Here, 15 crystals that contain aluminium are candidates for a bulk modulus of 64 GPa, with a tolerance of 5 GPa. Their bulk moduli are calculated singly with MACE-MPA-0, run in MACE 0.3.16, until one fits.

The following table gives the volume per atom for every candidate, taken from earlier calculations.

```json
[
  {"candidate": "Mn3AlC (Pm-3m)", "volume per atom (Å³)": 11.294},
  {"candidate": "Al4GaAs4P (R3m)", "volume per atom (Å³)": 22.887},
  {"candidate": "Al4Ga3InO12 (R3)", "volume per atom (Å³)": 9.650},
  {"candidate": "CrAl2N3 (Pmmn)", "volume per atom (Å³)": 8.509},
  {"candidate": "MgZn5Al3GaO12 (Cm)", "volume per atom (Å³)": 11.068},
  {"candidate": "Al3Ga2Sb4As (R3m)", "volume per atom (Å³)": 28.497},
  {"candidate": "Nb12AlAgPt2 (P2/m)", "volume per atom (Å³)": 17.665},
  {"candidate": "ScNb3Al12 (P4mm)", "volume per atom (Å³)": 15.985},
  {"candidate": "AlInAs2 (P-4m2)", "volume per atom (Å³)": 26.328},
  {"candidate": "Sc2Al2As3N (I4/mmm)", "volume per atom (Å³)": 18.027},
  {"candidate": "LiAlO2 (P4_12_12)", "volume per atom (Å³)": 10.933},
  {"candidate": "Al2Ga3Fe5 (C2/m)", "volume per atom (Å³)": 12.698},
  {"candidate": "AlSb (wurtzite)", "volume per atom (Å³)": 29.939},
  {"candidate": "Ta4Al11Ru (C222)", "volume per atom (Å³)": 15.416},
  {"candidate": "Al2PN (R3m)", "volume per atom (Å³)": 15.157}
]
```

Previous results for crystals that contain aluminium reveal that the volume per atom and the bulk modulus tend to move in opposite directions, those with a larger volume per atom mostly having a lower bulk modulus. This helps to narrow the search.

Calculated first, Sc2Al2As3N has a bulk modulus of 89 GPa. The result exceeds the target, and the search turns to a larger volume per atom. The choice is Al4GaAs4P, at 22.887 Å³, which yields 84 GPa. With the value above the target, AlInAs2 is chosen for its larger volume per atom of 26.328 Å³. Its result is 64 GPa. That matches the target of 64 GPa, so this crystal is the one being looked for.